Picking one of the crystals of three elements by its maximum zone-centre phonon frequency without LO shift

We have 15 crystals of three elements. We want one with a maximum zone-centre phonon frequency without LO shift of 354.9 cm⁻¹, give or take 30.0 cm⁻¹. Each candidate is calculated separately with PET-MAD-S 1.6 in UPET.

For each candidate, the volume per atom has been calculated before. These values are collected below.

| candidate | volume per atom (Å³) |
|---|---|
| CdAg4Sb2 (R-3m) | 21.77 |
| Cd2PbP2 (P-4m2) | 23.30 |
| Sc3InN (Pm-3m) | 17.66 |
| SrTiO3 (P4mm) | 11.94 |
| GeSnC14 (Imm2) | 7.70 |
| TaNb2P3 (Immm) | 16.54 |
| In3AsP2 (C222) | 26.60 |
| Si2GeSn (Pm) | 24.22 |
| Sc4GaN5 (R-3m) | 10.87 |
| TaNbMo4 (Cmmm) | 16.43 |
| Hf4BC3 (Pm-3m) | 12.83 |
| ThMoB4 (Cmmm) | 11.20 |
| PdPtSi (Amm2) | 14.40 |
| GaInBi2 (P-4m2) | 35.21 |
| Pb2SeS (P4/mmm) | 28.16 |

Earlier results for crystals of three elements show a trend. Those with a larger volume per atom mostly have a lower maximum zone-centre phonon frequency without LO shift. We use this to guide our choice. Let us begin with Cd2PbP2. Its maximum zone-centre phonon frequency without LO shift is 220.5 cm⁻¹. This result is too low. So we pick a crystal with a smaller volume per atom. We choose CdAg4Sb2, whose volume per atom is 21.77 Å³. It gives 136.9 cm⁻¹. The result for CdAg4Sb2 moved away from the target. This goes against the rule of thumb. So the volume per atom is not all that counts. We continue the search. Since the result lies below the target, we turn to a crystal with a smaller volume per atom, namely TaNbMo4 (16.43 Å³), which yields 249.2 cm⁻¹. By a straight line through the last two points, the target lies near 11.40 Å³ in volume per atom. ThMoB4 (11.20 Å³) is nearest and gives 859.4 cm⁻¹. This result is too high. So we pick a crystal with a larger volume per atom. We choose PdPtSi, whose volume per atom is 14.40 Å³. It gives 358.8 cm⁻¹. This crystal fits. The search is over.